At which biaxial strain in the (11-20) plane does the strain normal to the plane of Bi (R-3m) reach -1.08 %, within 0.10 %? We answer this with calculations using r2SCAN in the unnamed plane-wave code. Only the following settings can be used in a run: -1.6, -0.8, +0.8 and +1.6 %.

At +0.8 %, the first run gives -0.54 %. At this point the result is too high. It is known that a crystal that is stretched in a plane usually gets thinner across it. Applying this, the next setting is +1.6 %, and the run gives -1.03 %. This is within the tolerance, so the search ends.